Which of 16 crystals that contain silver has a maximum zone-centre phonon frequency without LO shift of 423.12 cm⁻¹, within 10.00 cm⁻¹? The maximum zone-centre phonon frequency without LO shift is calculated with r2SCAN in the unnamed code, one candidate at a time. Each candidate has a mean nearest-neighbour distance from earlier calculations. These are listed below.

\begin{tabular}{lr}
\hline
candidate & mean nearest-neighbour distance (Å) \\
\hline
Ti2CuAg (P4/mmm) & 2.699 \\
Ag2F (CdI2 type) & 2.465 \\
ScAlAg2O4 (P-3m1) & 2.038 \\
NaSc2AgTe4 (P4/mmm) & 2.956 \\
InAg2Au (P-3m1) & 2.893 \\
ZnGaAgSe3 (Cm) & 2.445 \\
Ag3Br2Cl (P-3m1) & 2.838 \\
TiAgIr2 (P4/mmm) & 2.736 \\
AgCl (rock salt) & 2.773 \\
GaAgSnS4 (I-4) & 2.343 \\
Ga2Ag2TeSe3 (Fmm2) & 2.515 \\
CuAgIrRu (P4mm) & 2.633 \\
YAg2P2 (I4/mmm) & 2.629 \\
Cs2YAgF6 (Fm-3m) & 2.413 \\
Ag3Pd (I4/mmm) & 2.853 \\
LiAg3 (Cu3Au type) & 2.859 \\
\hline
\end{tabular}

Earlier results for crystals that contain silver show that those with a larger mean nearest-neighbour distance mostly have a lower maximum zone-centre phonon frequency without LO shift. This guides the choice of candidates. The first candidate is InAg2Au. Its maximum zone-centre phonon frequency without LO shift comes out as 160.16 cm⁻¹. The result falls short of the target. Next comes ZnGaAgSe3, whose mean nearest-neighbour distance is smaller at 2.445 Å. Result: 266.27 cm⁻¹. Too low. A crystal with a smaller mean nearest-neighbour distance is chosen, ScAlAg2O4 (2.038 Å), and gives 729.87 cm⁻¹. Fitting a straight line to the last two points places the target near a mean nearest-neighbour distance of 2.307 Å. GaAgSnS4, with 2.343 Å, is nearest among those left and yields 354.44 cm⁻¹. Outcome: no crystal found. Taken together, the results and the search rule put the expected mean nearest-neighbour distance between 2.038 Å and 2.343 Å. None of the candidates not yet computed falls in this interval. Closest value obtained: 354.44 cm⁻¹, for GaAgSnS4.